### Worked exercise: setting the mean nearest-neighbour distance of BaSrHf2O6 (Fm-3m) through the biaxial strain in the (111) plane

The exercise asked at which biaxial strain in the (111) plane the mean nearest-neighbour distance of BaSrHf2O6 (Fm-3m) reached 2.252 Å, within 0.001 Å. Calculations with PBE in VASP were used to answer it. The available settings were -1, -0.5, 0, +0.5 and +1 %, and no calculations were made between or beyond them.

Starting at 0 %, we found 2.258 Å. At this stage the value was too high. It is known that stretching a crystal usually moves its atoms apart. The search therefore continued with -1 %, and the result was 2.245 Å.

A straight line through the last two runs reached the target at about -0.46 %. The nearest available setting was -0.5 %, which gave 2.252 Å. The result was close enough to 2.252 Å, within the tolerance, and the search stopped here.

All runs from this exercise are collected in the following table in the order in which they were made.

```
strain (%)  mean nearest-neighbour distance (Å)
0                                         2.258
-1                                        2.245
-0.5                                      2.252
```